The target is a minimum optical phonon frequency of 31.66 cm⁻¹ ± 4.00 cm⁻¹. Among 14 crystals that contain zinc, candidates are calculated one by one using PBEsol (VASP 6.6.1).

The candidates and their known mean atomic mass:

\begin{tabular}{lr}
\hline
candidate & mean atomic mass (u) \\
\hline
ZnFeTe2 (P-3m1) & 94 \\
CaZn5O6 (R3) & 39 \\
ZnS (P6\_222) & 49 \\
ZnSiO3 (Pnma) & 28 \\
CsZnBi (P4/nmm) & 136 \\
Zn5SeS4 (Cm) & 53 \\
HfZnN2 (R-3m) & 68 \\
MgZnNF (P-6m2) & 31 \\
ZnSiSb2 (P3m1) & 84 \\
Mg3ZnO4 (Cmmm) & 25 \\
ZnCd2Pt (P4/mmm) & 121 \\
Zn3CdSe4 (P-43m) & 78 \\
MgZn3Se4 (P3m1) & 67 \\
ZnAlGaSe4 (I-4) & 68 \\
\hline
\end{tabular}

Among crystals that contain zinc, previous calculations indicate that those with a higher mean atomic mass mostly have a lower minimum optical phonon frequency, which is used to select the next candidate.

1. The search starts with ZnFeTe2: 102.43 cm⁻¹.
2. This is above the target, so the next candidate has a higher mean atomic mass: CsZnBi, with a mean atomic mass of 136 u. It gives 32.01 cm⁻¹.

This crystal is therefore identified as the one sought, and no further candidates are examined.